Target volume per atom of Bi3As5Te6 (Pm) and the corresponding share of Bi replaced by Sb

Calculations with r2SCAN in VASP were used to find the share of Bi replaced by Sb at which Bi3As5Te6 (Pm) attains a volume per atom of 29.38 Å³, within 0.05 Å³. No settings other than 0, 33.3, 66.7 and 100 % can be used in the calculations.

Initially, a value of 30.43 Å³ was obtained at 0 %. Since the first run, at the outermost setting, gave too high a value, only one direction was left open. Accordingly, 66.7 % was examined next, and 29.72 Å³ was obtained. A linear estimate from the last two runs places the target near 99 %. The run was made at 100 %, the closest setting available, and gave 29.38 Å³. This result is within the tolerance, so the search was concluded.